This search targets a longitudinal speed of sound of 4.0 km/s (within 0.1 km/s) for LiI (rock salt), varying the pressure. All runs use PET-OMAD-S in UPET 0.3.1. Runs can be performed at 0, 1.5, 3 and 6 GPa, but not at any intermediate setting.

The first calculation, at 0 GPa, yields 3.1 km/s. Starting from an extreme setting, the first result came out too low. This leaves the settings on one side only, and the next run, with 3 GPa, yields 3.6 km/s. By a linear estimate the target lies near 5.4 GPa. The nearest setting we can use is 6 GPa, which gives 4.1 km/s. The result falls within the tolerance, and no further runs are needed.